Band gap of Al4Se3S (P3m1) as a function of biaxial strain in the (0001) plane

At which biaxial strain in the (0001) plane does the band gap of Al4Se3S (P3m1) come to 1.045 eV? The answer is found by calculations with PBE+D3 in CP2K. A deviation of up to 0.009 eV is accepted. The structures used here come from a prior relaxation with r2SCAN+D3(BJ). Only the settings 0, +0.8, +1.6 and +2.4 % are available for runs.

The first run is at 0 %. It gives 1.175 eV. With +0.8 %, the second run gives 1.124 eV. It is chosen because the first run, made at the end of the range, gave a value that is too high. Only one side of the range was left to search. A linear estimate from the last two runs puts the target near +2.04 %. The closest setting that can be used is +2.4 %. It gives 1.028 eV. Since the target lies between the values at +0.8 % and +2.4 %, the search narrows to that range. The next setting is +1.6 %. It gives 1.075 eV. No available setting meets the tolerance. The neighbouring settings +1.6 % and +2.4 % give results on either side of 1.045 eV. Of the two, +2.4 % comes closest, with 1.028 eV. Linear interpolation places the target near +2.11 %.

The runs described above are listed below in chronological order.

| strain (%) | band gap (eV) |
|---|---|
| 0 | 1.175 |
| 0.8 | 1.124 |
| 2.4 | 1.028 |
| 1.6 | 1.075 |